For YCuO2 (P6_3/mmc), which pressure gives a lattice parameter c of 11.1811 Å within 0.0060 Å? Calculations with PET-OMAD-S in UPET answer this. We can run at 0, 3, 6, 9 and 12 GPa and at no other setting.

Run 1 at 0 GPa gives 11.2615 Å. The value so far is too high. Since pressure usually shortens the lattice parameters, the next setting is 6 GPa. It gives 11.1841 Å. The result is close enough to 11.1811 Å. The search ends here, after two runs.